Question: at which share of N replaced by C does the lattice parameter c of TaVN2 (Pmm2) reach 4.9670 Å, within 0.0080 Å? Calculations with PBE in the unnamed plane-wave code are used to find out. The available settings are 0, 25, 50, 75 and 100 %, and no others can be run.

Run 1, at 100 %, yields 5.0907 Å. With the first run at the end of the range and the result too high, the search can only go one way. 50 % comes next and gives 5.0036 Å. On a linear estimate the target lies at about 29 %. The closest setting that can be run is 25 %: 4.9642 Å. Target reached, and the search ends after three runs.